The aim here is to find the biaxial strain in the (0001) plane for which In3AsP2 (P3m1) has a band gap of 0.268 eV, to within 0.006 eV. Calculations were carried out with ABINIT 10.8.3 at the PBEsol level. All calculations used structures that had been relaxed beforehand with LDA. Runs are available at -1.5, -0.75, 0, +0.75 and +1.5 % and at no other settings.

A calculation at 0 % gives a value of 0.295 eV.

Since the first value is above the target and its dependence on the setting is not yet known, a second run at +0.75 % was made. The result is 0.272 eV.

As this falls within the tolerance, the search stops, having taken two runs in total.